We searched for the pressure that gave ScAlO3 (C2/c) a lattice parameter b of 5.1271 Å, within 0.0040 Å. The calculations used PBE in the unnamed plane-wave code. Runs were possible only at 0, 4, 8 and 12 GPa.

At 0 GPa, the first run gave 5.1890 Å.

Pressure usually shortens the lattice parameters. The value so far was too high, so this fixed the side to search. We ran 8 GPa and obtained 5.1265 Å. The target was 5.1271 Å, and this result fell within the tolerance. The search ended.